Determination of the share of O replaced by S at which BeO (P4_2/mnm) attains a specified median optical transition energy

This entry determines, by calculations with HSE06 in VASP 6.6.1, the share of O replaced by S that brings the median optical transition energy of BeO (P4_2/mnm) to 16.281 eV within 0.400 eV. Calculations are available at the following settings only: 0, 25, 87.5 and 100 %.

Starting at 100 %, one obtains 8.691 eV.

The search began at the end of the range. That first value was too low. So the remaining settings all lie on one side. Next comes 87.5 %, which gives 8.888 eV.

Further along in the same direction, at 0 %, the result is 16.436 eV.

The result meets the target within the tolerance, and the search stops here, after three runs.